Which of 9 crystals of four elements has a formation energy within 0.0800 eV/atom of −0.6390 eV/atom? Candidates are calculated one by one with PBE in Quantum ESPRESSO 7.5. The mean nearest-neighbour distance of each candidate is known from earlier calculations and is listed below.

| candidate | mean nearest-neighbour distance (Å) |
|---|---|
| AlIn5P2N4 (Cm) | 2.1691 |
| TaNb3C2N2 (Pmm2) | 2.2163 |
| ScTi2AlO6 (P4/mmm) | 2.0079 |
| PdPt3Si3Ge (Pm) | 2.4520 |
| Ga3InSb3P (R3m) | 2.5676 |
| La2Ti3ZnO10 (I-4m2) | 1.9890 |
| Cd3BrCl3F2 (Fmm2) | 2.3811 |
| YGaIn2O6 (R3) | 2.0831 |
| KIn2AgSe2 (P-3m1) | 2.9252 |

The choice is guided by earlier results for crystals of four elements: a higher formation energy is mostly found where the mean nearest-neighbour distance is larger. For the first candidate, Ga3InSb3P, the formation energy comes out as −0.1526 eV/atom. The value exceeds the target, so the search moves to a smaller mean nearest-neighbour distance. PdPt3Si3Ge, at 2.4520 Å, gives −0.5964 eV/atom. The result matches the target of −0.6390 eV/atom within the tolerance, so this crystal is the one sought.